I went looking among 14 crystals that contain phosphorus for one with a density of 4.130 g/cm³ (tolerance 0.200 g/cm³), running VASP with PBEsol on one candidate after another.

These are the candidates, each with its known mean atomic mass:

```
candidate    structure  mean atomic mass (u)
ZrMoP            P-62m                  72.7
Co2P              Pnma                  49.6
In2B2SbP3         Amm2                  58.2
Ga3B2P4N           R3m                  36.9
BaAgP         P6_3/mmc                  92.1
HfCu2P2          P-3m1                  73.5
Ga2In3P5         I-4m2                  63.9
AlGa3PN3            Pm                  38.6
Ga3InP4           Pmm2                  56.0
Ag5PS4Cl2         Amm2                  64.1
AlGaBP3           P3m1                  33.4
Ga4Sb2AsP           Cm                  78.5
KRh2P2          I4/mmm                  61.4
Al2Ga5Sb4P3        R3m                  70.2
```

Earlier results for crystals that contain phosphorus show that those with a higher mean atomic mass mostly have a higher density, so I used that to guide my choice. For HfCu2P2, my first calculation, I got 8.220 g/cm³. The result exceeded the target, and a candidate with a lower mean atomic mass was chosen, AlGaBP3 at 33.4 u. This gave 3.207 g/cm³. A straight line through the last two results puts the target at a mean atomic mass of about 40.8 u. Of the crystals left, AlGa3PN3 comes nearest (38.6 u), and it gave 4.875 g/cm³. The last two points, on a straight line, suggest a mean atomic mass of about 36.3 u. Among those left, Ga3B2P4N is nearest with 36.9 u. It came out at 4.123 g/cm³. That makes this the crystal I was after, matching 4.130 g/cm³ closely enough.